## Strain along [001] under uniaxial stress and the volume per atom of W2Pb6Br3ClO10 (Amm2)

The task is to locate the strain along [001] under uniaxial stress for which the volume per atom of W2Pb6Br3ClO10 (Amm2) equals 20.052 Å³, with a tolerance of 0.020 Å³. All runs use PET-OMat-S in UPET. Because the runs were restricted to -1, 0, +1 and +2 %, intermediate settings are not considered here.

The first run, at 0 %, gives 20.144 Å³. Given that stretching a crystal usually gives it more volume, and that the present value is too high, the setting -1 % follows. Its result is 20.045 Å³. Since the target of 20.052 Å³ is met within the tolerance, the search stops here. From interpolation between the runs, a value of exactly 20.052 Å³ is expected at about -0.93 %.